For 12 crystals of four elements I look for a minimum direct gap of 0.90 eV, allowing 0.20 eV. The minimum direct gap is calculated in VASP 6.6.1 with HSE06, one candidate after another. The structures used here had been relaxed beforehand with LDA, not with the method of the calculations themselves. The table below gives the known mean atomic mass of all candidates.

| candidate | structure | mean atomic mass (u) |
|---|---|---|
| YSc6InN8 | Pm | 36.6 |
| YScGaN3 | P3m1 | 40.9 |
| Cd6Te2SeS3 | P3m1 | 92.1 |
| Sr2HfTiO6 | Amm2 | 49.8 |
| Na2Au2TeSe | P4mm | 107.7 |
| AlGa3In2Sb6 | P3m1 | 99.7 |
| Ba2ZrTiO6 | Fm-3m | 51.0 |
| K2Zn3TeN2 | P6/mmm | 53.7 |
| HfTi2Pb3O9 | Cmmm | 69.3 |
| ScAlGa2O6 | R3 | 30.7 |
| SrSc2TiO6 | R3 | 32.1 |
| Ba2ZrTiO6 | Amm2 | 51.0 |

For crystals of four elements, earlier results show that a smaller minimum direct gap mostly comes with a higher mean atomic mass. This guides my choice among the candidates.

Beginning with HfTi2Pb3O9, I get 3.35 eV. The value exceeds the target. Next comes AlGa3In2Sb6, with a higher mean atomic mass of 99.7 u, and it gives 0.63 eV. A straight line through the last two results puts the target at a mean atomic mass of about 96.7 u. Of the candidates left, Cd6Te2SeS3 comes nearest with 92.1 u, and it gives 0.88 eV. This crystal fits 0.90 eV, and it ends the search after three runs.